# MnFeNi3Pd3 (P-4m2): adjusting the biaxial strain in the (001) plane to reach a set mean nearest-neighbour distance

Suppose we need MnFeNi3Pd3 (P-4m2) with a mean nearest-neighbour distance of 2.589 Å, within 0.001 Å. Which biaxial strain in the (001) plane achieves this? Calculations with PET-OMat-S in UPET will tell. Calculations are available only at the following settings: -2, -1, 0, +1 and +2 %.

Starting at 0 %, the calculation yields 2.584 Å.

Physics tells us that stretching a crystal usually moves its atoms apart. With the current value too low, the search moves to +1 %, which gives 2.589 Å. Here the result meets the target within the tolerance, and the search is complete after two runs.